Films with (11-20) faces screened for a given surface energy

We searched 10 films with (11-20) faces for one with a surface energy of 0.276 J/m², within 0.040 J/m², calculating the surface energy of each candidate in turn with PET-OMat-S in UPET 0.3.1.

Earlier calculations had given the mean nearest-neighbour distance for every candidate. The values were as follows.

```
candidate            crystal structure    film  mean nearest-neighbour distance (Å)
B2SbAs(11-20)                      R3m   7.1 Å                                 2.10
Al2BiAs(11-20)                     R3m   4.3 Å                                 2.51
Bi(11-20)                         R-3m   4.6 Å                                 3.03
TiAl3Cu(11-20)                    P3m1   4.2 Å                                 2.59
CaLi4MgSi2(11-20)                  R3m  11.2 Å                                 2.60
WMoC(11-20)                        R3m   7.5 Å                                 2.06
Ga2AsP(11-20)                      R3m   4.0 Å                                 2.35
GaInSbAs(11-20)                    R3m   8.8 Å                                 2.60
InAlN2(11-20)                     P3m1   9.9 Å                                 1.93
Al3Ga2Sb2As3(11-20)                R3m   6.2 Å                                 2.54
```

Previous results for films with (11-20) faces pointed to a lower surface energy in those with a larger mean nearest-neighbour distance, and this served as the guide for the search.

1. The first candidate was CaLi4MgSi2(11-20), whose surface energy came out at 0.707 J/m².
2. That was too high, so a crystal with a larger mean nearest-neighbour distance came next: Bi(11-20), whose mean nearest-neighbour distance was 3.03 Å. It gave 0.259 J/m².

That result matched 0.276 J/m² within the tolerance, so the search stopped after two runs.